### Search among crystals of space group F-43m that contain oxygen for a target mean nearest-neighbour distance

This search looked among 13 crystals of space group F-43m that contain oxygen for one with a mean nearest-neighbour distance of 2.10 Å, within 0.02 Å. Candidates were calculated one after another using r2SCAN in VASP.

The table below gives the known mean atomic mass of each candidate.

```
candidate   mean atomic mass (u)
Be4TeO7                    22.97
BaSrCaMoO6                 45.70
ZrSiO4                     30.55
Li6PIO5                    21.50
ZnCr4CoO8                  32.88
LiHfTiBiO6                 53.83
MgZnAl4O8                  23.26
BaSrTiSnO6                 48.75
BaSrHfTiO6                 54.73
NaLaTaFeO6                 49.47
TiSiO4                     23.32
LaTiRuSnO6                 50.26
HfSiO4                     45.10
```

Candidates were chosen using a trend seen in earlier results for crystals of space group F-43m that contain oxygen, where a higher mean atomic mass mostly came with a larger mean nearest-neighbour distance.

The first calculation, for Be4TeO7, gave a mean nearest-neighbour distance of 1.65 Å.

This was too low, so a crystal with a higher mean atomic mass came next: LaTiRuSnO6, with a mean atomic mass of 50.26 u. It gave 2.11 Å.

With 2.11 Å, LaTiRuSnO6 came within the tolerance, and the search stopped after two runs.